The aim is to find the pressure at which the change in volume per atom of InCuAg2 (P3m1) reaches -9.85 %, within 0.40 %. Calculations with r2SCAN in VASP 6.6.1 are used to answer this. Calculations are available only at the settings 4, 8, 12 and 16 GPa.

A first calculation at 8 GPa gives a value of -7.00 %. Since the result is too high and its dependence on the setting is not yet known, a second calculation is made at 16 GPa, giving -11.78 %.

A straight line through the last two runs reaches the target at about 12.8 GPa. The nearest available setting is 12 GPa, which gives -9.58 %. Since this value is within the tolerance of the target value, no further runs are needed.